Among 13 crystals of two elements, which reaches a density of 4.3 g/cm³ to within 0.1 g/cm³? Calculations with VASP at the rSCAN level, one crystal at a time, decide it.

The mean atomic mass is already known for all candidates:

| candidate | mean atomic mass (u) |
|---|---|
| LaAg (CsCl type) | 123.4 |
| GaN (wurtzite) | 41.9 |
| CrN (WC type) | 33.0 |
| BeTe (zinc blende) | 68.3 |
| TiCd (P4/nmm) | 80.1 |
| InP (zinc blende) | 72.9 |
| SnSe2 (CdI2 type) | 92.2 |
| ZnS (wurtzite) | 48.7 |
| CoO (CsCl type) | 37.5 |
| TbS (rock salt) | 95.5 |
| MnO (zinc blende) | 35.5 |
| SiO2 (rutile) | 20.0 |
| PbTe (rock salt) | 167.4 |

Earlier results for crystals of two elements show that those with a higher mean atomic mass mostly have a higher density, which guides the choice. The first candidate is CrN, with a density of 6.9 g/cm³. Above the target, hence SiO2 next, whose mean atomic mass of 20.0 u is lower. Result: 4.3 g/cm³. SiO2 meets the target with 4.3 g/cm³, after two runs.